Runs with PBEsol in GPAW determine the strain along [0001] under uniaxial stress at which TaAl5 (R-3c) has a mean nearest-neighbour distance of 2.7494 Å, within 0.0010 Å. Only the settings 0, +0.75, +1.5 and +2.25 % are available for this search.

A first run at +2.25 % returns 2.7679 Å.

The value so far is too high. Since stretching a crystal usually moves its atoms apart, the search moves to +0.75 %, which gives 2.7497 Å. This meets the target of 2.7494 Å within the tolerance, so no further run follows.